# Exercise: finding a target effective electron mass among crystals of three elements

Among 12 crystals of three elements, which one has an effective electron mass of 0.38 mₑ, to within 0.02 mₑ? Each candidate is calculated in turn with LDA, using CP2K. For each candidate the band gap is known from earlier work, and the values are shown below.

| candidate | band gap (eV) |
|---|---|
| IClO (R-3) | 0.76 |
| P3H5O10 (P-1) | 5.75 |
| Si2SnO6 (C2) | 3.42 |
| GaNO4 (I-4) | 4.25 |
| CdH2O2 (P-3m1) | 1.47 |
| Al4BiSb3 (Pmm2) | 1.00 |
| Sn2Se3S (P3m1) | 0.32 |
| BiSCl (Pnma) | 1.57 |
| HgPbS2 (P3m1) | 0.56 |
| GaInS2 (P-3m1) | 0.91 |
| Sn3SO6 (Cmcm) | 2.34 |
| MgTiO3 (C2/m) | 3.58 |

Previous work on crystals of three elements shows that a larger band gap mostly comes with a larger effective electron mass, which gives us a sensible order in which to try the candidates.

The search begins with IClO, for which the result is 0.57 mₑ.

The value lies above the target, and the next choice is therefore Sn2Se3S, with a smaller band gap of 0.32 eV. Its result is 0.25 mₑ.

From a straight line through the two most recent results, we need a band gap of about 0.50 eV. HgPbS2, with 0.56 eV, is the closest of the remaining candidates and gives 0.32 mₑ.

After three runs, the search stops without a match. Judging by the results so far and the rule that guided the search, the crystal we want should have a band gap between 0.56 eV and 0.76 eV, but none of the untried candidates falls in that range. The closest result was that of HgPbS2, at 0.32 mₑ.